The target is a volume per atom of 11.41 Å³ ± 0.03 Å³ for AlNi (CsCl type). The required pressure is found from CHGNet 0.3.0 runs in the chgnet package. Calculations are available only at 0, 2.5, 5 and 10 GPa.

Starting at 5 GPa gives 11.67 Å³. The result so far is too high. Given that pressure lowers the volume per atom, 10 GPa is run next and yields 11.39 Å³.

This is within tolerance of the target, and no further runs are needed. By interpolation, the value 11.41 Å³ itself corresponds to about 9.64 GPa.